We seek the strain along [11-20] under uniaxial stress at which AlBAsN (P-6m2) has a transverse strain of 0.17 %. A deviation of 0.04 % is accepted. The transverse strain is calculated with PBE+D3(BJ), using VASP 6.6.1. Calculations are available only at the following settings: -2, -1, +1 and +2 %.

The first setting is +2 %. It gives -0.44 %. So far the result is too low. It is known that a crystal that is stretched in one direction usually shrinks across it. The search therefore moves to +1 %. The value there is -0.21 %. The last two runs define a straight line. It meets the target at roughly -0.7 %. The closest setting available is -1 %, with a result of 0.20 %. This is within the tolerance. No further run is needed.